### Selection from crystals that contain copper by Fermi velocity

For 10 crystals that contain copper, the aim was to find one with a Fermi velocity of 8.11 ×10⁵ m/s, within 0.20 ×10⁵ m/s. The Fermi velocity was obtained one candidate at a time, with PBEsol in GPAW.

Listed below is the mean nearest-neighbour distance of each candidate, taken from earlier calculations.

| candidate | structure | mean nearest-neighbour distance (Å) |
|---|---|---|
| AlCuAgPt | Pmmm | 2.6413 |
| LuTlCu2 | Heusler | 2.8132 |
| CuAsTe2 | P-4m2 | 2.6178 |
| CoCu2Sn | P-6m2 | 2.4062 |
| CoNiCu | P3m1 | 2.4400 |
| TaAlCuPt | F-43m | 2.6822 |
| CoCu | C2/m | 2.4167 |
| GaCuSeS | P3m1 | 2.3077 |
| Co2CuPt | Cm | 2.4945 |
| AlCu2Au | F-43m | 2.6110 |

Among crystals that contain copper, earlier results indicate that the Fermi velocity is mostly higher where the mean nearest-neighbour distance is larger. This served as a guide in the search.

First, AlCuAgPt was calculated, with a result of 6.93 ×10⁵ m/s. To bring the result up, TaAlCuPt was taken next, as its mean nearest-neighbour distance of 2.6822 Å is larger. It gave 4.70 ×10⁵ m/s. Against the rule of thumb, TaAlCuPt took the result further from the target. Evidently the mean nearest-neighbour distance is not the only thing that matters, and the search went on. To bring the result up, LuTlCu2 was taken next, as its mean nearest-neighbour distance of 2.8132 Å is larger. It gave 7.98 ×10⁵ m/s. The target of 8.11 ×10⁵ m/s is met within the tolerance, so this crystal is the one that was sought.